At what pressure does the mean nearest-neighbour distance of CuHgAs (P4/nmm) reach 2.4740 Å, to within 0.0010 Å? Calculations with r2SCAN in the unnamed plane-wave code answer the question. Only certain settings are open to the calculations here, namely 0, 1.5, 3 and 6 GPa.

We begin at 1.5 GPa, which yields 2.4687 Å. At this point the value is too low. It is well established that pressure usually brings the atoms closer together, so 0 GPa is the sensible next step. It gives 2.4744 Å. The result is within the tolerance, so the search finishes after two runs.